### Searching for a wanted ionisation energy across films that contain strontium

We have 11 films that contain strontium, and we want to find one with an ionisation energy of 4.085 eV, within 0.100 eV. The ionisation energy is calculated with r2SCAN in GPAW, one candidate at a time. The following table gives one value per candidate: its band gap, as found in earlier calculations.

| candidate | crystal structure | film | band gap (eV) |
|---|---|---|---|
| SrGaSiH(11-20) | P3m1 | 8.4 Å | 0.78 |
| SrAgSF(100) | P4/nmm | 6.1 Å | 0.93 |
| SrCaTe2(001) | – | 13 Å, Ca at the surface | 2.30 |
| SrSe(110) | rock salt | 13.2 Å | 2.37 |
| BaSrTe2(001) | – | 13 Å, Ba at the surface | 1.99 |
| SrHBr(100) | P4/nmm | 10.5 Å | 4.26 |
| SrH2(001) | Pnma | 14.4 Å | 3.57 |
| BaSrF4(100) | P4/nmm | 6.3 Å | 5.99 |
| SrBrF(100) | P4/nmm | 8.3 Å | 5.04 |
| SrWO4(001) | I4_1/a | 11.8 Å | 4.76 |
| Sr2SeS(110) | P4/mmm | 12.4 Å | 2.88 |

When we choose among the candidates, a pattern from earlier results helps. In films that contain strontium, those with a larger band gap mostly also have a higher ionisation energy.

The first candidate is BaSrF4(100). Its ionisation energy comes out as 6.482 eV.

Since the value exceeds the target, the next candidate should have a smaller band gap. The calculation for SrCaTe2(001), whose band gap is 2.30 eV, gives 5.133 eV.

To bring the value down, a crystal with a smaller band gap is needed. SrGaSiH(11-20), with a band gap of 0.78 eV, gives 4.082 eV.

We can stop here: this crystal meets the target of 4.085 eV.